We calculate the elastic constant C11 of 8 crystals with the cubic perovskite structure one after the other with r2SCAN in VASP 6.6.1, until a value lies within 10 GPa of 377 GPa.

The candidates and their formation energies, as obtained in earlier calculations, are as follows.

| candidate | formation energy (eV/atom) |
|---|---|
| BaRuO3 | -2.06 |
| CsCdI3 | -1.27 |
| CsNbO3 | -2.52 |
| HfPbO3 | -2.83 |
| YAlO3 | -3.58 |
| CsPbI3 | -1.31 |
| NbPbO3 | -2.22 |
| CsSnBr3 | -1.47 |

Among crystals with the cubic perovskite structure, a higher formation energy has mostly gone with a lower elastic constant C11 in earlier results, and the search uses this as a guide. The first candidate is NbPbO3, with an elastic constant C11 of 346 GPa. That is too low, so a crystal with a lower formation energy comes next: CsNbO3, with a formation energy of -2.52 eV/atom. It gives 350 GPa. To bring the value up, HfPbO3 is chosen for its lower formation energy of -2.83 eV/atom. It yields 364 GPa. Below target, so the search moves to YAlO3, with a lower formation energy (-3.58 eV/atom), and obtains 411 GPa. No untried candidate has a formation energy between -3.58 eV/atom and -2.83 eV/atom, the range that the results and the search rule point to. The search therefore ends without a result after four runs. The closest computed value was HfPbO3's, 364 GPa.